Suppose we need a crystal with a formation energy of -3.368 eV/atom, within 0.100 eV/atom, and we have 12 crystals of space group C2 to choose from. The formation energy is calculated with MACE-MPA-0+D3(BJ) in MACE 0.3.16, one candidate at a time. Before we start, it helps to look at what earlier calculations tell us. The following table gives the volume per atom for each candidate.

```
candidate,volume per atom (Å³)
Lu4S5O,21.038
MgSc3HfIn3O12,14.530
Sb4S3O3,21.154
Bi4S3O3,20.059
LaYNb2O8,13.278
Si3GeO8,14.251
YScHf2O7,15.246
As4S3O3,20.577
Ga2In8As8PN,25.602
P4S3O3,19.016
Al2Ag2SeS3,21.704
Ti2CO6,13.352
```

A helpful pattern comes from earlier results for crystals of space group C2: when the volume per atom is larger, the formation energy is mostly higher too. We use this to decide where to look.

1. Our first choice is MgSc3HfIn3O12. Its formation energy turns out to be -2.740 eV/atom.
2. This is too high, so we next try a crystal with a smaller volume per atom: Ti2CO6, whose volume per atom is 13.352 Å³. It gives -2.439 eV/atom.
3. For Ti2CO6 the rule of thumb fails, since the value moved away from the target. We keep in mind that the volume per atom is not all that counts and continue. To bring the value down toward the target, we pick a crystal with a smaller volume per atom, namely LaYNb2O8 with 13.278 Å³. It yields -3.306 eV/atom.

So this is the crystal we were looking for, with a result close enough to -3.368 eV/atom. The search took three runs.